The task is to find, among 8 crystals of space group Pmmm that contain nitrogen, a crystal whose formation energy is -0.82 eV/atom to within 0.03 eV/atom. Each candidate is calculated in turn with PET-OMat-S, using UPET 0.3.1.

For every candidate the mean nearest-neighbour distance is known from earlier calculations, and the table below summarises these values.

| candidate | mean nearest-neighbour distance (Å) |
|---|---|
| YSc2InN4 | 2.32 |
| YSc2GaN4 | 2.23 |
| Hf2RuSiN4 | 2.07 |
| TiCrCN | 2.09 |
| YAl3N4 | 2.09 |
| YSc2AlN4 | 2.19 |
| YSc2N3 | 2.30 |
| YSc2BN4 | 2.09 |

Among crystals of space group Pmmm that contain nitrogen, earlier results show that the formation energy is mostly lower when the mean nearest-neighbour distance is larger, which gives us a sensible order in which to test the candidates. The first candidate is YSc2InN4, and the calculation gives -1.30 eV/atom. Since we are below the target, the next candidate should have a smaller mean nearest-neighbour distance. We choose YSc2AlN4, whose mean nearest-neighbour distance is 2.19 Å, and get -1.62 eV/atom. The result for YSc2AlN4 moved away from the target, against the rule of thumb, so the mean nearest-neighbour distance is not all that counts. We continue the search. Because the value is below the target, we look for a smaller mean nearest-neighbour distance and take Hf2RuSiN4 (2.07 Å). Its result is -0.83 eV/atom. That makes this crystal the one sought, and no further candidates need to be checked.